Which of these 11 crystals that contain magnesium has a band gap of 2.024 eV, within 0.200 eV? I answered this with PBE calculations in VASP, one candidate after another.

For reference, here is the mean nearest-neighbour distance of every candidate from earlier calculations.

| candidate | structure | mean nearest-neighbour distance (Å) |
|---|---|---|
| Ca2MgGe2Pb | P-4m2 | 3.01 |
| Mg2ZnCuO4 | Amm2 | 1.96 |
| MgCdS2 | R-3m | 2.66 |
| Mg5Al3 | Amm2 | 3.00 |
| MgS2 | P6_3/mmc | 2.27 |
| Mg6Te4SeS | C222 | 2.67 |
| Li6MgO4 | P6_3mc | 1.91 |
| MgP2O6 | C2/c | 1.58 |
| La4MgS6O | P6_3mc | 2.56 |
| Li2Mg | Cmcm | 2.93 |
| CaMg2Sn2S5 | I4/mmm | 2.66 |

Earlier results for crystals that contain magnesium show that those with a larger mean nearest-neighbour distance mostly have a smaller band gap. I use this to guide the choice.

1. The first run, on Mg5Al3, gives 0.000 eV.
2. Too low, so I move to a smaller mean nearest-neighbour distance and pick La4MgS6O (2.56 Å). The result is 2.760 eV.
3. The last two results define a straight line that reaches the target at a mean nearest-neighbour distance of about 2.68 Å. Of the candidates not yet calculated, Mg6Te4SeS (2.67 Å) is closest, and its result is 2.060 eV.

The result for Mg6Te4SeS is 2.060 eV, which meets the target. In total I made three runs.